# Matching a wanted Debye temperature within crystals that contain gallium: a computational search

We search 9 crystals that contain gallium for one with a Debye temperature of 347.18 K (to within 20.00 K), calculating candidates one by one with PW91 in SIESTA.

For all candidates, the mean atomic mass is known in advance:

| candidate | mean atomic mass (u) |
|---|---|
| Ga2Pt (antifluorite) | 111.5 |
| GaAlN2 (P3m1) | 31.2 |
| YGaN2 (P-4m2) | 46.7 |
| YGa2 (P6/mmm) | 76.1 |
| AlGaAg2Te4 (I-4) | 102.9 |
| GaBP2 (R3m) | 35.6 |
| GaH2F (P4/mmm) | 22.7 |
| CaGa2Se4 (I-4) | 70.8 |
| SrGa2 (P6/mmm) | 75.7 |

In earlier results for crystals that contain gallium, candidates with a higher mean atomic mass were mostly those with a lower Debye temperature. This informs which one we try next.

Starting with GaBP2, we obtain a Debye temperature of 584.21 K.

The value is above the target. The next candidate should have a higher mean atomic mass. SrGa2 has 75.7 u, and it gives 281.94 K.

By a linear estimate the target lies at a mean atomic mass of about 67.0 u. CaGa2Se4 (70.8 u) is the nearest candidate left and gives 192.23 K.

For CaGa2Se4, the value went the wrong way despite its mean atomic mass, which shows that other factors matter too. The search goes on. Since the value falls short, we try YGaN2, whose mean atomic mass is lower at 46.7 u. It gives 361.29 K.

The target is met by YGaN2, with 361.29 K, after four runs.